The density of states near the Fermi level of crystals that contain boron: a search for a given value

To find a crystal among 12 crystals that contain boron with a density of states near the Fermi level of 0.21 states/eV per atom, within 0.01 states/eV per atom, the candidates were calculated one by one with PBE+D3(BJ), using Quantum ESPRESSO 7.5. For each candidate, the volume per atom from earlier calculations is collected in the table below.

| candidate | volume per atom (Å³) |
|---|---|
| B3SbN4 (Imm2) | 13.126 |
| Al2B2SbN3 (R3m) | 11.048 |
| LaB6 (Pm-3m) | 10.002 |
| GaB3P2N2 (P3m1) | 11.312 |
| AlBAs2 (P-3m1) | 17.386 |
| AlBP2 (P-3m1) | 15.002 |
| InBSbN (Cm) | 18.146 |
| Al2B2SbN3 (P3m1) | 11.048 |
| Al2B2PN3 (R3m) | 9.639 |
| B2SbN (Cmm2) | 14.934 |
| AlB3As4 (Pmm2) | 19.067 |
| AlBSb2 (P-3m1) | 21.855 |

Earlier results for crystals that contain boron showed that those with a larger volume per atom mostly had a higher density of states near the Fermi level, and this guided the choice of candidates.

The search began with Al2B2SbN3 (R3m), which gave 0.11 states/eV per atom. The value fell short of the target, and B2SbN, whose volume per atom of 14.934 Å³ was larger, was calculated next. It gave 0.23 states/eV per atom. The value exceeded the target, and B3SbN4, whose volume per atom of 13.126 Å³ was smaller, was calculated next. It gave 0.21 states/eV per atom. This crystal met the target within the tolerance, which concluded the search after three runs.